Objective: find the biaxial strain in the (110) plane at which the volume per atom of Ba2ZrTiO6 (P4/mmm) reaches 13.623 Å³, within 0.030 Å³. Method: SevenNet-0+D3(BJ) calculations in SevenNet 0.13.0. Runs are available only at the following settings: -2.4, -1.6, -0.8 and 0 %.

Run 1 at -1.6 %: 13.705 Å³.
Value so far: too high. Known behaviour: stretching a crystal usually gives it more volume. Next setting: -2.4 %, result 13.564 Å³.
The results for the adjacent settings -2.4 % and -1.6 % enclose 13.623 Å³, yet each lies outside the tolerance. The closest result belongs to -2.4 % and amounts to 13.564 Å³. Joining the two results by a straight line gives an estimate of about -2.07 % for the target.